Zn2SnO4 (spinel): setting the density by changing the share of Zn replaced by Mg

For Zn2SnO4 (spinel), the share of Zn replaced by Mg is changed until the density is 5.8 g/cm³, within 0.1 g/cm³. All runs are done with MACE-MPA-0 in MACE 0.3.16. Only the values 0, 25, 50, 75 and 100 % can be sampled in the calculations.

The first run, at 100 %, gives 4.7 g/cm³. Run one used the outermost setting, and the value came out too low. The remaining settings are all on one side. The search moved to 50 %. This run gave 5.5 g/cm³. The last two runs, joined by a straight line, point to about 31 %. At 25 %, the nearest available setting, the result is 5.8 g/cm³. The value is within the tolerance. No further runs are needed. The search took three runs.